### Selecting from crystals that contain caesium by formation energy

We search 11 crystals that contain caesium for one with a formation energy of -1.3923 eV/atom to within 0.0900 eV/atom, running r2SCAN calculations in the unnamed plane-wave code one candidate at a time. Here is the volume per atom of each candidate, as found in earlier calculations.

| candidate | volume per atom (Å³) |
|---|---|
| CsNaPdI2Br4 (I-4m2) | 34.8 |
| Cs2Ag2SiGeO6 (C2) | 17.9 |
| CsYO2 (P6_3/mmc) | 20.6 |
| Cs2LiLaI6 (Fm-3m) | 45.9 |
| Cs3RbPb4Br12 (Pm) | 37.9 |
| Cs2LiLaF6 (Fm-3m) | 18.1 |
| ThCs2F6 (P-62m) | 19.4 |
| Cs4GeSnI7Cl5 (P1) | 40.5 |
| Cs2YAgF6 (Fm-3m) | 19.6 |
| CsNbO3 (P4mm) | 18.1 |
| CsKSn4Cl10 (I422) | 30.1 |

We let earlier results for crystals that contain caesium guide the choice. In those, the ones with a larger volume per atom mostly have a higher formation energy.

First up is Cs2YAgF6. Its formation energy is -3.2246 eV/atom. Since the result is below the target, we pick a crystal with a larger volume per atom, namely Cs4GeSnI7Cl5 (40.5 Å³). It gives -1.3754 eV/atom. This crystal is the one we were looking for, and the search stops here.